The task is to find which of 12 crystals that contain barium has a band gap of 6.711 eV, within 0.100 eV. The band gap is calculated for one candidate at a time, with PBEsol in GPAW 26.7.0.

Each candidate already has a calculated formation energy. The values are as follows.

| candidate | formation energy (eV/atom) |
|---|---|
| Ba2Hf2SiCl5 (Immm) | -1.599 |
| BaInCuH6 (F-43m) | -0.080 |
| BaPbS2O6 (P2_1/m) | -1.793 |
| Ba2PBr (R-3m) | -1.640 |
| Ba2NbSnSe6 (P4/mmm) | -1.033 |
| BaCa2F6 (P-3m1) | -3.865 |
| Ba2NiWS6 (Fm-3m) | -1.034 |
| Ba3Ta4Pb3S16 (C2/m) | -1.065 |
| BaY2CoO5 (Immm) | -2.803 |
| BaSi2PbO6 (Amm2) | -2.374 |
| BaLaBiH8 (C2) | -0.151 |
| Ba2ZrPbO6 (Fm-3m) | -2.592 |

Among crystals that contain barium, a higher formation energy mostly goes with a smaller band gap. Earlier results show this. The choice of candidate follows from it.

1. The first candidate is BaSi2PbO6. Its band gap comes out at 2.870 eV.
2. The value falls short. A lower formation energy should help. BaCa2F6 has -3.865 eV/atom and gives 6.674 eV.

The match is found. The search ends here, after two runs.